Looking through films that contain sulfur for the right ionisation energy

Among 10 films that contain sulfur, I'm looking for one whose ionisation energy comes to 7.09 eV, within 0.04 eV. Method: LDA in CP2K 2026.2, one candidate per run. The crystal structures were relaxed with PBE beforehand.

From earlier calculations, the band gap of each candidate is already known:

```
candidate          crystal structure    film  band gap (eV)
Ga2SeS2(100)                    Imm2   7.5 Å          2.023
ZnCd2SeS2(11-20)                P3m1   8.3 Å          1.534
Zn5Te2Se2S(11-20)                R3m   4.1 Å          2.477
BiSbTe2S(010)                   C2/m   4.2 Å          1.264
La2SO6(001)                     C2/c  12.1 Å          4.048
ZnCdSeS(11-20)                  P3m1   6.1 Å          1.895
Cs2Rb2Se3S3(010)                  Cm  15.9 Å          0.847
Na2SO4(001)                     Fddd   9.4 Å          4.380
In2Te2S(010)                      Cm   4.3 Å          1.467
ZnHg4S5(11-20)                   R3m   4.2 Å          1.427
```

Past results on films that contain sulfur point one way. A larger band gap usually comes with a higher ionisation energy, and that helps decide what to try.

Candidate 1 is ZnHg4S5(11-20), with an ionisation energy of 5.88 eV.

That's too low, so next is a crystal with a larger band gap: La2SO6(001), at 4.048 eV. It gives 5.14 eV.

With La2SO6(001), the result moved off target despite its band gap. The search goes on. To bring the value up, we need a larger band gap. Na2SO4(001) has 4.380 eV and gives 7.09 eV.

This result fits, so this crystal is the answer and the search ends.